# Finding the biaxial strain in the (110) plane for a target density in Ba2TiTaO6 (P4/mmm)

At which biaxial strain in the (110) plane does the density of Ba2TiTaO6 (P4/mmm) reach 7.71 g/cm³, within 0.02 g/cm³? We answer this with PBEsol calculations in VASP 6.6.1. Settings available for runs: -3, -2, -1 and 0 %. Intermediate values are not covered.

A first run at 0 % yields 7.54 g/cm³. The current result is too low, and stretching a crystal usually lowers its density. The search therefore moves to -2 % and obtains 7.75 g/cm³. With the target between -2 % and 0 %, -1 % is the next setting. The result is 7.64 g/cm³. Between -2 % and -1 % there is no further setting, and the target 7.71 g/cm³ lies between their results. Neither is within the tolerance. The closest result is 7.75 g/cm³, from -2 %. Interpolating linearly, the target would be met at about -1.6 %.